This section seeks the biaxial strain in the (0001) plane at which YB2 (P6/mmm) attains a product of resistivity and mean free path of 10.0 ×10⁻¹⁶ Ω m², to within 0.1 ×10⁻¹⁶ Ω m², using PBE as implemented in VASP. Calculations are available only at -3.6, -2.4, -1.2 and 0 %, so the answer can be given only in terms of these settings.

At 0 %, the initial run produces 11.6 ×10⁻¹⁶ Ω m². With the first run at one end of the range producing a value that was too high, only settings lying on one side were left to examine. Of these, -2.4 % came next, and the result was 10.5 ×10⁻¹⁶ Ω m². A straight line through the last two runs reaches the target at about -3.5 %. The nearest available setting is -3.6 %, which gives 10.0 ×10⁻¹⁶ Ω m². The result is thus within the tolerance, which concludes the search after three runs.